Sought: which of 12 single layers has an ionisation energy of 6.50 eV, within 0.07 eV. The ionisation energy is calculated with rev-vdW-DF2 in VASP, one candidate at a time.

Values of band gap from earlier calculations are given for each candidate in the table below.

```
candidate   band gap (eV)
CdMoTeO6             3.21
Al2InTlBr8           2.36
YBrO                 4.60
B2O3                 5.32
AuBr                 1.82
PdS2                 1.28
Ge3Sb2O9             3.97
GaSBr                1.39
Ge2Bi2Se5            0.69
Hg2MoO4              2.28
CrAgP2Se6            0.93
SnPb2O3              2.23
```

Previous results for single layers indicate that a larger band gap mostly comes with a higher ionisation energy. Candidates were chosen with this in mind.

1. For CdMoTeO6, taken first, the ionisation energy is 8.24 eV.
2. Too high. Next comes Ge2Bi2Se5, whose band gap is smaller (0.69 eV). Result: 5.71 eV.
3. From a straight line through the two latest results, a band gap of about 1.48 eV is expected to meet the target. GaSBr, with 1.39 eV, is nearest among the remaining ones. Result: 6.53 eV.

The crystal sought has been found.